We want the pressure at which the minimum direct gap of NaInCl4 (R-3m) reaches 2.44 eV, within 0.02 eV, and we find it with PBEsol calculations in VASP. We can only run calculations at 0, 1.5, 3 and 4.5 GPa, so those are the settings we have to work with.

Our first try is at 1.5 GPa, and it comes out at 2.48 eV. That lands above the target. To see which way to go, we run a second time at 4.5 GPa and get 2.68 eV. That moves the value the wrong way, so we try 0 GPa on the opposite side and get 2.37 eV. Between 0 GPa and 1.5 GPa there is no other setting, and the target of 2.44 eV lies between their results. Neither is within the tolerance, so we report the closer one, 1.5 GPa, with 2.48 eV. Linear interpolation puts the target at about 1.0 GPa.